### Searching over strain along [0001] under uniaxial stress for a target mean nearest-neighbour distance in ZnHgTeSe (R3m)

For ZnHgTeSe (R3m), we look for the strain along [0001] under uniaxial stress that gives a mean nearest-neighbour distance of 2.561 Å (within 0.001 Å). Calculations with PW91 in SIESTA will tell us. The answer must come from the settings we can actually run. Those are -3, -2, -1 and 0 %, and only those.

First try: 0 %. This gives 2.571 Å. So far the value is too high. Since stretching a crystal usually moves its atoms apart, the search moves to -1 %. That run gives 2.565 Å. A linear estimate from the last two runs puts the target near -1.7 %. We take the closest setting we have, -2 %. The result is 2.561 Å. That meets the tolerance. No further runs are needed.

The runs above are summarised below. Read the table from top to bottom to follow the order of work.

| strain (%) | mean nearest-neighbour distance (Å) |
|---|---|
| 0 | 2.571 |
| -1 | 2.565 |
| -2 | 2.561 |